Selecting from crystals that contain lithium by their densities

The task is to find, among 13 crystals that contain lithium, one whose density is 4.339 g/cm³ within 0.100 g/cm³. Candidates are calculated one by one with r2SCAN, using VASP.

For every candidate the mean atomic mass is known in advance. The values are given below.

| candidate | mean atomic mass (u) |
|---|---|
| Li2AgP (P6_3/mmc) | 38.2 |
| K2LiVS4 (Fddd) | 33.0 |
| NaLiS2 (P6_3/mmc) | 23.5 |
| LiF (rock salt) | 13.0 |
| Li4ZnP2 (R-3m) | 22.2 |
| LiIn (Fd-3m) | 60.9 |
| K3LiBr4 (Pm-3m) | 55.5 |
| Li3MgIn4 (P-4m2) | 63.1 |
| CsLiMoS4 (F-43m) | 52.0 |
| LiMoS2 (R-3m) | 41.8 |
| Li2GeTe3 (Imm2) | 78.2 |
| Na2LiScCl6 (Fm-3m) | 31.1 |
| LiTeH (Pmc2_1) | 45.2 |

Among crystals that contain lithium, a higher mean atomic mass has mostly gone together with a higher density in earlier results, and the search makes use of this.

A first calculation, for K3LiBr4, yields a density of 2.778 g/cm³.

Below the target as it is, this result calls for a crystal with a higher mean atomic mass. The choice falls on Li2GeTe3, with 78.2 u, which gives 4.282 g/cm³.

That matches the target of 4.339 g/cm³ within the tolerance, so this is the crystal that was looked for.